Searching films with (10-10) faces for a chosen electron affinity

There are 10 films with (10-10) faces to choose from, and the one wanted has an electron affinity of 3.570 eV, to within 0.100 eV. Its electron affinity is found by calculations with PBE0@PBE in GPAW 26.7.0, done for one candidate after another. A separate method, PBE, was used to relax the crystal structures before these calculations were made. The band gap of each candidate is already known from earlier calculations and is listed in the table below.

```
candidate	crystal structure	film	band gap (eV)
Rb2SnF6(10-10)	P-3m1	21.4 Å	8.197
Al2GaB3P3N3(10-10)	P31m	9.6 Å	3.047
Al5GaN6(10-10)	P31m	9.4 Å	4.742
ZnTe(10-10)	wurtzite	15.1 Å	2.981
C(10-10)	P6_3/mmc	17.4 Å, H-capped	3.224
Zn3Se2O(10-10)	–	10 Å, O at the surface	2.635
GaAs(10-10)	wurtzite	7.0 Å	2.430
ZnSe(10-10)	–	10 Å, Se at the surface	3.348
MgTe(10-10)	P6_3mc	4.0 Å	4.273
Cd3Te2S(10-10)	–	12 Å, S at the surface	2.313
```

Earlier results for films with (10-10) faces show that those with a larger band gap mostly have a lower value of the electron affinity. This was used to guide the choice of candidates.

1. The first calculation is for MgTe(10-10) and gives 2.441 eV.
2. The result lies below the target, so GaAs(10-10) is tried next, as its band gap is smaller (2.430 eV). It gives 3.285 eV.
3. The value is too low. The next choice is therefore Cd3Te2S(10-10), which has a smaller band gap of 2.313 eV, and its result is 4.076 eV.

Since no untried candidate has a band gap between 2.313 eV and 2.430 eV, which is where the results and the search rule place the wanted crystal, the search ends without a result. GaAs(10-10) came closest, with 3.285 eV.